Out of 10 crystals with the rock-salt structure that contain thallium we seek one whose volume per atom is 23.4 Å³ to within 1.0 Å³, computing the volume per atom for one candidate at a time with PBE in VASP 6.6.1.

The table gives the known mean atomic mass of all candidates.

```
candidate	mean atomic mass (u)
RbTl	145
GaTl	137
TlBr	142
TlMo	150
TlF	112
TlH	103
TaTl	193
BaTl	171
TlB	108
TlCl	120
```

In earlier results for crystals with the rock-salt structure that contain thallium, those with a higher mean atomic mass mostly also had a larger volume per atom. This trend is used to decide which candidate to try next.

Candidate 1 is TlH, giving 19.1 Å³. Since the value is too low, the next crystal should have a higher mean atomic mass. The choice is TlB, at 108 u, and it yields 17.4 Å³. The rule of thumb fails for TlB, whose result moved away from the target. The mean atomic mass is not all that counts, and further candidates are tried. Because the last result falls short of the target, TlCl is taken next for its higher mean atomic mass of 120 u. Its result is 34.8 Å³. A linear estimate from the last two results places the target near a mean atomic mass of 112 u. The closest remaining candidate is TlF, with 112 u, which yields 22.9 Å³. That is within the tolerance, so this is the crystal the search was meant to find.